We want to find the biaxial strain in the (100) plane at which NiRuSi2 (P2_1) has a volume per atom of 11.776 Å³, give or take 0.020 Å³. The runs use LDA in the unnamed code. Only the following settings are available for runs: -0.8, 0, +0.8 and +1.6 %.

The first run, at 0 %, gives 11.713 Å³. We know that stretching a crystal usually gives it more volume. With the current value too low, the workflow steps to +1.6 % and obtains 11.916 Å³. The last two results, joined by a straight line, point to about +0.50 %. Running at the nearest available setting, +0.8 %, gives 11.812 Å³. This search finishes without a setting inside the tolerance. The target of 11.776 Å³ sits between the results of the neighbouring settings 0 % and +0.8 %. The better of the two is +0.8 %, giving 11.812 Å³, and a straight line between them meets the target at roughly +0.51 %.